**Which pressure gives In2Ge2O7 (C2/m) the lattice parameter b I want**

I wanted the pressure at which In2Ge2O7 (C2/m) has a lattice parameter b of 9.0229 Å, to within 0.0300 Å. To find it, I ran revPBE in SIESTA. Runs are possible at 0, 3, 6 and 12 GPa and at no other settings.

At 0 GPa the result is 9.1359 Å. The result so far is too high. Since pressure usually shortens the lattice parameters, I moved to 3 GPa, which gives 9.0219 Å.

This lies within the tolerance, which ends the search after two runs. For exactly 9.0229 Å, interpolation between the runs gives about 2.97 GPa.